Target: a mean nearest-neighbour distance of 2.193 Å for YSc2AlN4 (Cm), within 0.001 Å. To get there, the biaxial strain in the (001) plane is changed and each run is calculated in Quantum ESPRESSO with PBEsol. Runs can be done only at -1, 0, +1 and +2 %.

The first setting tried is 0 %, which gives 2.159 Å. Current value too low. As stretching a crystal usually moves its atoms apart, +1 % is the setting to try now. It gives 2.191 Å. The step helped but fell short. Next is +2 %, with 2.193 Å. This meets the target of 2.193 Å. Search ends.

Each run from the steps above appears here in sequence.

```
strain (%)	mean nearest-neighbour distance (Å)
0	2.159
1	2.191
2	2.193
```